## Dependence of the density of Zr5C2N3 (R-3m) on the biaxial strain in the (0001) plane

Which biaxial strain in the (0001) plane brings the density of Zr5C2N3 (R-3m) to 7.340 g/cm³, within 0.030 g/cm³, was established by successive PET-OMAD-S calculations with UPET. Calculations are available only at -3, -1.5, 0, +1.5 and +3 %, so the search is confined to these settings.

The value obtained at +3 %, the starting point, is 6.875 g/cm³. It is known that stretching a crystal usually lowers its density. As the result so far was too low, the search continued with +1.5 %, yielding 7.001 g/cm³. A linear estimate based on the two most recent runs places the target near −2.5 %, so the next calculation is made at −3 %, the closest available setting. It yields 7.399 g/cm³. The results at −3 % and +1.5 % bracket the target. A run at 0 %, which lies between them, gives 7.129 g/cm³. With the target enclosed by the runs at −3 % and 0 %, the search continues at −1.5 %, where the value is 7.263 g/cm³. The neighbouring settings −3 % and −1.5 % enclose the target of 7.340 g/cm³, yet both results miss it by more than the tolerance. The best available choice is therefore −3 %, which gives 7.399 g/cm³. A straight line between the two results meets the target near −2.3 %.